To find which of 12 crystals of space group C2 reaches a minimum direct gap of 3.8 eV (within 0.2 eV), I calculated candidates one after the other using PBE in CP2K. Relaxation of the structures was done earlier, with PBEsol. The table gives the mean atomic mass, known beforehand, for each candidate.

| candidate | mean atomic mass (u) |
|---|---|
| Si2GeSnO8 | 31 |
| HfSi3O8 | 33 |
| Sc4ZnCdSe8 | 71 |
| YScTi2O7 | 31 |
| Zn2Al3InSe8 | 68 |
| TiSi3O8 | 22 |
| ZrSi2GeO8 | 29 |
| Al2In2S5O | 46 |
| HfSi2O6 | 37 |
| LuSc5Ta2O14 | 45 |
| Mg3Zn2HgO6 | 42 |
| Al2B3N5 | 16 |

The guide here was a trend from earlier results for crystals of space group C2, in which a higher mean atomic mass mostly comes with a smaller minimum direct gap.

The first candidate was Mg3Zn2HgO6, and its minimum direct gap came out as 1.0 eV.

Since the result was too low, I moved to a crystal with a lower mean atomic mass, Al2B3N5 (16 u), and got 3.9 eV.

That matches the target of 3.8 eV, so the search among the crystals ended here after two runs.